Tuning the mean nearest-neighbour distance of HfTiGe2O8 (Pmm2) by strain along [010] under uniaxial stress

The strain along [010] under uniaxial stress giving a mean nearest-neighbour distance of 1.8948 Å ± 0.0006 Å for HfTiGe2O8 (Pmm2) is sought. Runs are made with PET-OMat-S+D3(BJ) in UPET. Runs are possible only at the following settings: 0, +1, +2 and +3 %.

The first run is made at 0 %. Result: 1.8870 Å. The value so far is too low. Since stretching a crystal usually moves its atoms apart, the next setting was taken on the side this indicates: +1 %, which gave 1.8907 Å.

The last two runs, joined by a straight line, put the target near +2.1 %. At +2 %, the nearest available setting, 1.8946 Å is obtained. This meets the target of 1.8948 Å within the tolerance. No further runs were made.